## Screening crystals that contain selenium by effective hole mass

Which of 10 crystals that contain selenium has an effective hole mass of 0.235 mₑ, within 0.010 mₑ? I worked through them one at a time with LDA calculations in GPAW with local orbitals. The structures were relaxed beforehand with r2SCAN+D3(BJ), not with the method used for these values.

From earlier calculations I already had the band gap of each candidate:

| candidate | structure | band gap (eV) |
|---|---|---|
| Ga3InSe4 | P3m1 | 0.464 |
| Ga3SbTe4Se2 | Pm | 0.352 |
| GeSeS | Pc | 1.399 |
| Bi2As4Te8Se | Cm | 0.352 |
| Sn2SeS3 | Cm | 0.965 |
| Ga2SeS | Cm | 0.934 |
| Hf2Se3S | Pm | 0.321 |
| GeSn3Se4S4 | P1 | 1.352 |
| Sc3SbTe4Se2 | Pm | 0.520 |
| ScAlSe3 | P3m1 | 1.041 |

Among crystals that contain selenium, a larger band gap has mostly gone with a larger effective hole mass in earlier results. I relied on that when picking candidates.

The first run, on Sc3SbTe4Se2, gives 0.558 mₑ. With the value too high, the next candidate is Hf2Se3S, with a smaller band gap (0.321 eV). It yields 0.237 mₑ. So this crystal is the answer, after two runs.